The aim is a defect formation energy of 0.9 eV, within 0.1 eV, among 15 point defects in crystals that contain arsenic. Each candidate gets its own PBEsol calculation in VASP 6.6.1. Previous calculations give these maximum shifts of a host atom for the candidates.

| candidate | crystal structure | defect | max. shift of a host atom (Å) |
|---|---|---|---|
| GaInAsP | R3m | Ga vacancy, cell of 27 atoms | 2.184 |
| In6As5P | Cm | P-on-As antisite (site 1 of 5), cell of 24 atoms | 0.076 |
| Al2Ga2AsP3 | Pm | Al-on-Ga antisite (site 4 of 4), cell of 32 atoms | 0.011 |
| Al4BiAs3 | P3m1 | Al vacancy (site 3 of 4), cell of 31 atoms | 1.848 |
| K4Na4AsPCl2 | Pm | Na vacancy (next to 3 Cl and 1 P), cell of 23 atoms | 0.391 |
| Ga2AsN | P3m1 | Ga vacancy (3-fold site), cell of 35 atoms | 0.477 |
| BiAsO4 | I4_1/a | O vacancy, cell of 23 atoms | 0.226 |
| HfNi4As2 | P4_2/mnm | Hf-on-Ni antisite, cell of 28 atoms | 0.228 |
| Ga7SbAs2P4 | Cm | Ga vacancy (next to 1 As, 1 P and 2 Sb), cell of 27 atoms | 0.636 |
| GaInAs2 | P3m1 | In vacancy (site 3 of 3), cell of 35 atoms | 0.501 |
| Ga2AsP | R3m | As interstitial, cell of 33 atoms | 1.620 |
| Al3GaSb2As2 | Amm2 | Sb interstitial, cell of 33 atoms | 2.010 |
| Al4AsP3 | R3m | As interstitial, cell of 49 atoms | 0.867 |
| Ag3As | P6_3cm | As vacancy, cell of 23 atoms | 0.575 |
| AlGa2As3 | P-4m2 | Al interstitial, cell of 25 atoms | 1.833 |

Previous data on point defects in crystals that contain arsenic link a larger maximum shift of a host atom to a higher defect formation energy in most cases, and that steers which candidate comes next.

Starting with the Al vacancy in Al4BiAs3, the result is 1.5 eV.

Too high. Next is the As interstitial in Ga2AsP, which has a smaller maximum shift of a host atom (1.620 Å), giving 3.8 eV.

Against expectation, the As interstitial in Ga2AsP lands further from the target. Clearly maximum shift of a host atom is not the only factor, and the search continues. With the value too high, the Al-on-Ga antisite in Al2Ga2AsP3 comes next for its smaller maximum shift of a host atom of 0.011 Å, and it gives -0.3 eV.

The linear estimate from the last two results is a maximum shift of a host atom of about 0.482 Å. Of the crystals left, the Ga vacancy in Ga2AsN, at 0.477 Å, is nearest, and it gives 0.9 eV.

This is the crystal we were looking for, so the search stops here.